The task is to find, among 10 films that contain aluminium, one with an electron affinity of 4.377 eV, give or take 0.030 eV. Candidates are calculated one by one with PBEsol in GPAW 26.7.0.

Previous calculations supply the band gap of all the candidates, gathered in the table below.

| candidate | crystal structure | film | band gap (eV) |
|---|---|---|---|
| AlBiO3(11-20) | R3c | 10.7 Å | 2.141 |
| Al6SbAs2P3(100) | C2 | 18.0 Å | 0.718 |
| Al4Sb3As(010) | Cm | 8.6 Å | 0.737 |
| Al2O3(10-11) | R-3c | 3.9 Å | 3.422 |
| AlBN2(010) | Pmc2_1 | 20.1 Å | 2.033 |
| Al3BiAs2(100) | I-4m2 | 4.2 Å | 1.026 |
| Al5InN6(010) | C2/m | 13.3 Å | 0.388 |
| Al2GaSb3(100) | Imm2 | 4.4 Å | 1.294 |
| Al5AsP4(100) | Imm2 | 3.9 Å | 2.142 |
| Al3SbAs2(010) | Imm2 | 12.4 Å | 0.493 |

Looking at earlier results for films that contain aluminium, a larger band gap generally comes with a smaller electron affinity. This trend, limited to films that contain aluminium, shapes the search.

For Al4Sb3As(010), the first crystal calculated, the electron affinity is 4.274 eV. Since the value is below the target, a crystal with a smaller band gap comes next. Al3SbAs2(010), whose band gap is 0.493 eV, yields 4.382 eV. This is the crystal being sought, so the search ends here.